Which of 15 crystals that contain tungsten has a density of 14.653 g/cm³, within 0.400 g/cm³? The density is calculated for one candidate at a time with PBEsol in the unnamed plane-wave code. The following table lists the known mean atomic mass of every candidate.

| candidate | structure | mean atomic mass (u) |
|---|---|---|
| WSe2 | CdI2 type | 113.9 |
| KCaInWO6 | F-43m | 47.4 |
| CsLiWO4 | I-4 | 55.4 |
| WSi2 | I4/mmm | 80.0 |
| W4Si7 | Cmc2_1 | 84.7 |
| Co3W | P6_3/mmc | 90.2 |
| TiW | Cmmm | 115.9 |
| TaWC2 | R-3m | 97.2 |
| WP | Pnma | 107.4 |
| WP2 | C2/m | 81.9 |
| WC | rock salt | 97.9 |
| WSe2 | C2/m | 113.9 |
| WSe2 | P6_3/mmc | 113.9 |
| Ru3W | P6_3/mmc | 121.8 |
| WO3 | P6/mmm | 58.0 |

For crystals that contain tungsten, earlier results point to a trend: a higher mean atomic mass mostly comes with a higher density. The choice of candidates follows it.

Starting with WSe2 (CdI2 type), the calculation gives 9.201 g/cm³. This is too low, so a crystal with a higher mean atomic mass comes next: Ru3W, whose mean atomic mass is 121.8 u. It gives 14.569 g/cm³. This is the crystal that was looked for, and the search ends here.